There are 17 crystals of two elements to choose from. The target is a density of 15.65 g/cm³, with a tolerance of 0.30 g/cm³. The candidates are calculated one after another with r2SCAN in the unnamed code.

The mean atomic mass does not need to be calculated. The table lists it for every candidate.

| candidate | mean atomic mass (u) |
|---|---|
| Si3Ge2 (C2/m) | 45.9 |
| TiRh3 (Cu3Au type) | 89.1 |
| SnO2 (P2_1/c) | 50.2 |
| Al7Ni (C2/m) | 30.9 |
| TiMo3 (Fm-3m) | 83.9 |
| AlCu3 (Pmmm) | 54.4 |
| BiSb7 (R3m) | 132.7 |
| GaIn3 (Cmmm) | 103.5 |
| Y2O3 (P-3m1) | 45.2 |
| Gd2C (R-3m) | 108.8 |
| Cu2Sn (cubic Laves) | 81.9 |
| InAg (Imma) | 111.3 |
| SiO2 (P6_322) | 20.0 |
| CdO (P4_2/mnm) | 64.2 |
| WAs2 (C2/m) | 111.2 |
| VW2 (I4/mmm) | 139.5 |
| TaMo5 (P4/mmm) | 110.1 |

We use a trend to guide the search. For crystals of two elements, earlier results link a higher mean atomic mass to a higher density in most cases. For the first run, I chose Cu2Sn. Its calculated density is 8.88 g/cm³. This result is too low. So the next candidate should have a higher mean atomic mass. I chose VW2, with a mean atomic mass of 139.5 u. It gives 15.52 g/cm³. The result lies within the tolerance. This crystal is the answer, found after two runs.